Calculations with BLYP, run in VASP, are used to locate the biaxial strain in the (001) plane at which the minimum direct gap of ZrO2 (P2_1/c) comes to 3.713 eV, with a tolerance of 0.020 eV. The crystal structures had been relaxed beforehand with PBEsol. Calculations are available at -3, -1.5, 0, +1.5 and +3 % and at no other settings.

We begin at 0 %, where the calculation yields 3.755 eV. This is too high. Since a single run does not show in which direction to move, a second run is made at -3 %. It gives 4.072 eV. Having gone in the wrong direction, the search continues on the opposite side at +1.5 %, where the result is 3.703 eV. With this result inside the tolerance, the search stops here, having taken three runs.